# Target density of MoGe2 (I4/mmm) and the biaxial strain in the (001) plane that yields it

This section determines the biaxial strain in the (001) plane that gives MoGe2 (I4/mmm) a density of 8.781 g/cm³, within 0.010 g/cm³, from PET-OMat-S calculations in UPET 0.3.1. The available settings are limited to -1, -0.5, 0, +0.5 and +1 %.

Our starting point is 0 %, with a result of 8.680 g/cm³. We know that stretching a crystal usually lowers its density. As the present value is too low, the search continues with -0.5 % and obtains 8.749 g/cm³. The last step went the right way but not far enough, so we continue to -1 %. This gives 8.816 g/cm³. No setting meets the tolerance. The target of 8.781 g/cm³ lies between the results for -1 % and -0.5 %, which are neighbouring settings, but neither result falls within the tolerance. The closer of the two is -0.5 %, with 8.749 g/cm³. A linear interpolation between the two results reaches the target at about -0.74 %.